Determination of the strain along [0001] under uniaxial stress at which InGaZnO4 (R3m) reaches a specified band gap

The question addressed here is what strain along [0001] under uniaxial stress gives InGaZnO4 (R3m) a band gap of 1.150 eV, within 0.006 eV. It is answered by a sequence of PBEsol calculations in VASP 6.6.1. Calculations are available only at the following settings: -3.6, -2.4, -1.2 and 0 %.

Starting at -2.4 %, the value obtained is 1.227 eV.

As the result exceeds the target and the direction of change is not yet known, a further run follows at 0 %, giving 1.149 eV.

The deviation from the target is within the tolerance, and the search stops here.